You vary the biaxial strain in the (001) plane for Sn2SeS3 (Ima2) until its mean nearest-neighbour distance comes to 2.6023 Å within 0.0007 Å. The calculations run in VASP with PBEsol. For this task, you pick your runs from -1, 0, +1 and +2 % and from nothing else.

The search begins at −1 %, which gives 2.5874 Å. The current value is too low. From physics we know that stretching a crystal usually moves its atoms apart, so 0 % is the sensible next choice. It yields 2.5943 Å. Drawing a straight line through the last two results puts the target near +1.2 %. The run at +1 %, the nearest setting, gives 2.5980 Å. From a linear estimate, the target lies at about +2.2 %. You run the nearest setting, +2 %, which gives 2.6022 Å. That meets the target within the tolerance. The search ends here, after four runs.